For ZrTi2N3 (Immm), I searched for the biaxial strain in the (001) plane that brings the volume per atom to 10.606 Å³ ± 0.010 Å³. All runs used r2SCAN in VASP 6.6.1. Calculations can be carried out at -0.5, 0, +0.5 and +1 % and at no other setting.

I started at 0 % and obtained 10.458 Å³.

The last value was too low. Because stretching a crystal usually gives it more volume, I chose +1 % for the next run, and it gave 10.602 Å³. The result lies within the tolerance of the target, so no further runs are needed.